Finding the pressure at which CdCu2SiSe2S2 (Fmm2) reaches a given mean nearest-neighbour distance

The task is to determine at which pressure the mean nearest-neighbour distance of CdCu2SiSe2S2 (Fmm2) comes to 2.267 Å within 0.001 Å. Each run is a PBEsol calculation in the unnamed code. In this exercise the calculations can be carried out only at the settings 0, 0.5, 1 and 2 GPa, so the answer must be chosen from among these values.

The first run, at 0 GPa, gives 2.271 Å. At this stage the value is too high. It is known that pressure usually brings the atoms closer together, and so the setting 1 GPa should bring the value closer to the target. The run gives 2.263 Å. A straight line through the last two runs reaches the target at about 0.50 GPa. The nearest available setting is 0.5 GPa, and it gives 2.267 Å. Since this is close enough to the target of 2.267 Å, no further runs are needed.